Finding the uniaxial strain along z that gives BN (wurtzite) a target energy above the undeformed crystal

The task is to find the uniaxial strain along z that gives BN (wurtzite) an energy above the undeformed crystal of 2.5 meV/atom, to within 0.8 meV/atom. The runs use PBEsol in the unnamed plane-wave code. Calculations are available only at the following settings: +0.6, +1.2, +1.8, +2.4 and +3 %.

The first run, at +1.8 %, gives 6.0 meV/atom.

So far the result is too high. It is known that the energy rises as the crystal is deformed further. The search therefore continues with +1.2 % and obtains 2.7 meV/atom.

This lies within the tolerance of the target, so the search ends after two runs.